**Target density for Si3Ge3N8 (C2): a search over strain along [100] under uniaxial stress**

Using PBE in VASP, I look for the strain along [100] under uniaxial stress at which Si3Ge3N8 (C2) reaches a density of 4.571 g/cm³, within 0.006 g/cm³. The settings I can compute are limited to 0, +1.2, +2.4 and +3.6 %.

At +1.2 %, the result is 4.586 g/cm³. Result so far: too high. It is known that stretching a crystal usually lowers its density, which points to +3.6 %. That run gives 4.530 g/cm³. Fitting a straight line to the last two runs, I expect the target near +1.8 %. The run at +2.4 %, the nearest option, gives 4.558 g/cm³. Outcome: no suitable setting. +1.2 % and +2.4 % are neighbouring settings whose results enclose 4.571 g/cm³, but each misses the tolerance. Best of the two is +2.4 % (4.558 g/cm³). By linear interpolation the target would be met at about +1.8 %.